Goal: a lattice parameter c of 18.517 Å for WS2 (R3m), within 0.020 Å, by choice of share of W replaced by V. The runs are done with rev-vdW-DF2 in CP2K 2026.2. Only the settings 0, 8.33, 14.29 and 25 % are available for runs.

The first run, at 8.33 %, gives 18.230 Å. Since the value is too low and the direction is unknown, we try 25 %. This gives 18.011 Å. Moving this way made things worse, so we turn to 0 %. This gives 18.504 Å. The result lies within the tolerance, and the target of 18.517 Å is met after three runs.